# Screening crystals of space group Fm-3m by elastic constant C12

Which of 10 crystals of space group Fm-3m has an elastic constant C12 of 49.57 GPa, within 2.00 GPa? The elastic constant C12 is calculated with MACE-MPA-0+D3(BJ) in MACE, one candidate at a time. Earlier calculations give the mean nearest-neighbour distance of each candidate:

\begin{tabular}{lr}
\hline
candidate & mean nearest-neighbour distance (Å) \\
\hline
Ba2LaSbO6 & 2.25 \\
Ba2TaBiO6 & 2.25 \\
Na2TaNbO6 & 2.15 \\
TiCd2SiO6 & 1.96 \\
BaTi2PbO6 & 2.15 \\
Ba2YbSbO6 & 2.23 \\
Sr2SnPbO6 & 2.23 \\
NaLiTa2O6 & 2.14 \\
ZrTiPb2O6 & 2.16 \\
Sr2ZrPdO6 & 2.17 \\
\hline
\end{tabular}

Among crystals of space group Fm-3m, a larger mean nearest-neighbour distance mostly goes with a lower elastic constant C12, as earlier results show. The search uses this to pick candidates. The first candidate is Na2TaNbO6, with an elastic constant C12 of 76.01 GPa. The result is too high. With a larger mean nearest-neighbour distance of 2.23 Å, Ba2YbSbO6 is next and gives 48.60 GPa. Its value matches the target of 49.57 GPa within the tolerance, so this is the crystal we were looking for.